To see where the minimum direct gap of FeOF (Pmn2_1) comes to 1.72 eV within 0.01 eV, I varied the biaxial strain in the (001) plane and calculated each case with r2SCAN in VASP. Runs are possible only at -3.6, -2.4, -1.2 and 0 %.

I started at -1.2 % and got 1.78 eV.

Since the value was too high and one run says nothing about the direction, I checked -2.4 % too and found 1.72 eV. Close enough to the target, so I stopped here.